The aim is to find the biaxial strain in the (0001) plane at which LaYAl2O6 (R32) has a mean nearest-neighbour distance of 1.9830 Å within 0.0010 Å, using MACE-MPA-0+D3(BJ) calculations in MACE. Runs are available only at -2.4, -1.6, -0.8 and 0 %.

Run 1 at 0 %: 1.9919 Å.

The current value is too high, and stretching a crystal usually moves its atoms apart. This points to −0.8 % as the next setting. It gives 1.9827 Å.

The result matches the target of 1.9830 Å within the tolerance, so the search stops after two runs.

Between the runs, the interpolated setting for exactly 1.9830 Å is about −0.774 %.